At what biaxial strain in the (010) plane does the density of states near the Fermi level of Ni3IrRu4 (Fmm2) reach 1.320 states/eV per atom, to within 0.006 states/eV per atom? We answer this with calculations using PBE in VASP. The crystal structures used here had been relaxed beforehand with another method, PBEsol. Only the settings -3, -2, -1 and 0 % are open to calculation, so the search proceeds over this list alone.

Our first run is made at 0 %, and it gives 1.267 states/eV per atom. The value from the first run, made at an extreme setting, is too low. Because no setting lies further out on that side, the search must turn toward the others, and the next run, with -2 %, gives 1.341 states/eV per atom. From a linear estimate through the last two runs, the target should lie near -1.4 %. The closest setting on offer is -1 %, which gives 1.309 states/eV per atom. No available setting meets the tolerance. The target of 1.320 states/eV per atom lies between the results for the neighbouring settings -2 % and -1 %, but both miss it by too much. Of the two, -1 % comes closest, giving 1.309 states/eV per atom, and a straight-line interpolation between them places the target at about -1.3 %.